At which pressure does the minimum direct gap of MgZnO2 (Cm) reach 2.089 eV, within 0.010 eV? PBEsol calculations in the unnamed code answer this. Only 0, 3, 6 and 12 GPa are available as settings for the runs.

We begin with 6 GPa. The result is 1.991 eV. The value is too low. A single run cannot show the direction, so a second run at 0 GPa follows and gives 1.878 eV. A linear estimate puts the target at about 11.2 GPa. The closest available setting is 12 GPa, which yields 2.087 eV. The result meets the target 2.089 eV within the tolerance, and we stop here after three runs.